The aim is to find, among 14 films that contain gallium, one with an ionisation energy of 5.18 eV to within 0.10 eV. Each candidate is calculated in turn with PBE in VASP 6.6.1. The crystal structures had been relaxed with LDA before these calculations. Below is the band gap of each candidate, as obtained in earlier calculations.

```
candidate	crystal structure	film	band gap (eV)
Ga3InO6(100)	–	12 Å, In at the surface	2.3
Ga3AsP2(100)	I-4m2	3.9 Å	1.7
RbGaBrF3(100)	–	7 Å, Br at the surface	4.3
BeGaAgS3(100)	P-1	14.6 Å	0.9
Y2Ga5In3N10(11-20)	–	8 Å, Y at the surface	1.3
GaInN2(11-20)	–	8 Å, In at the surface	0.8
Ga2S3(100)	Imm2	12.6 Å	2.0
GaInSb2(11-20)	R3m	4.4 Å	1.1
AlGaSbAs(11-20)	P3m1	8.3 Å	1.0
RbGaClF3(100)	–	7 Å, Cl at the surface	5.2
Ga2O3(100)	–	12 Å, Ga at the surface	2.5
AlGaO3(001)	C2/m	11.0 Å	1.7
GaAlAs2(010)	Cm	9.9 Å	1.4
RbGaHF3(100)	–	7 Å, H at the surface	6.0
```

Earlier results for films that contain gallium show that those with a larger band gap mostly have a higher ionisation energy. This guides the choice of candidates.

1. We begin with GaInSb2(11-20), which gives 4.77 eV.
2. Too low. The next choice is Ga3AsP2(100), whose band gap of 1.7 eV is larger, and its result is 5.23 eV.

This crystal falls within the tolerance and is therefore the match. The search took two runs.